The goal is a crystal with an effective electron mass of 0.580 mₑ. A deviation of up to 0.040 mₑ is accepted. There are 10 crystals of space group Pmm2 to choose from. We calculate them one by one with PBE in VASP. The table below gives the band gap of every candidate. These values come from earlier calculations.

```json
[
  {"candidate": "Al3InSb4", "band gap (eV)": 0.725},
  {"candidate": "Si3GeSn4O16", "band gap (eV)": 1.705},
  {"candidate": "ZnCd3Se4", "band gap (eV)": 0.567},
  {"candidate": "BaHf2PbO6", "band gap (eV)": 3.461},
  {"candidate": "Hf3GeO8", "band gap (eV)": 1.957},
  {"candidate": "Al3InSbAsP2", "band gap (eV)": 0.742},
  {"candidate": "Hf2PdPtSiGe", "band gap (eV)": 0.694},
  {"candidate": "AlIn3As2P2", "band gap (eV)": 0.369},
  {"candidate": "Ta2O5", "band gap (eV)": 1.996},
  {"candidate": "Zr2HfTiO8", "band gap (eV)": 2.289}
]
```

The choice follows a trend seen in earlier results for crystals of space group Pmm2. Those with a larger band gap mostly have a larger effective electron mass.

First comes Si3GeSn4O16. Its result is 0.242 mₑ.

This lies below the target. We therefore try Zr2HfTiO8, whose band gap is larger, at 2.289 eV. Its result is 1.293 mₑ.

A linear estimate from the last two results points to a band gap near 1.893 eV. The closest remaining candidate is Hf3GeO8 (1.957 eV). Its result is 0.460 mₑ.

The last two results suggest, on a straight line, a band gap of about 2.005 eV. So Ta2O5 comes next, with 1.996 eV. It gives 0.573 mₑ.

This meets the target of 0.580 mₑ, so the search ends here.